The biaxial strain in the (0001) plane is sought at which the band gap of NaLiTaNbO6 (R3) reaches 3.249 eV, within 0.007 eV. This is answered by calculations with PBE in VASP 6.6.1. Available settings: -2.4, -1.6, -0.8 and 0 %. No other settings can be run.

The search is started at -0.8 %. The result is 3.271 eV. This result is too high. To find the direction, a second run is needed. At -2.4 %, it gives 3.333 eV. From a linear estimate, the target is expected near -0.23 %. So 0 % is used, as the closest setting. The result is 3.236 eV. Between -0.8 % and 0 %, no further settings are available. The target of 3.249 eV falls between their results, but neither is within the tolerance. The closer value, 3.236 eV, is given by 0 %. By a straight line between the two results, the target would be reached at about -0.30 %.